**Determination of the pressure at which CdPbS2 (P4/mmm) attains a specified lattice parameter c**

Calculations with PET-MAD-S 1.6 in UPET are used to establish the pressure that gives CdPbS2 (P4/mmm) a lattice parameter c of 5.69 Å, to within 0.01 Å. No settings other than 0, 2, 4 and 6 GPa are available for runs.

A first calculation is made at 4 GPa, with the result 5.64 Å. A value that is too low has been obtained up to this point. Given that pressure usually shortens the lattice parameters, the next run is made at 2 GPa. The result is 5.69 Å. The target of 5.69 Å is thus reached within the tolerance, and the search ends here.